This entry finds the strain along [001] under uniaxial stress at which the density of Sn4Se3S (Pm) reaches 5.74 g/cm³, within 0.01 g/cm³. Calculations with rev-vdW-DF2 in VASP supply each value. Runs are possible at -1, 0, +1 and +2 % only.

A first run at 0 % returns 5.77 g/cm³. So far the result is too high, and stretching a crystal usually lowers its density. The next run therefore uses +2 % and yields 5.70 g/cm³. The last two runs, joined by a straight line, point to about +0.9 %. The search takes +1 %, the nearest available, and obtains 5.74 g/cm³. This result is close enough to 5.74 g/cm³, and the search ends after three runs.

The table that follows collects the runs described above in chronological order.

<table>
<tr><th>strain (%)</th><th>density (g/cm³)</th></tr>
<tr><td>0</td><td>5.77</td></tr>
<tr><td>2</td><td>5.70</td></tr>
<tr><td>1</td><td>5.74</td></tr>
</table>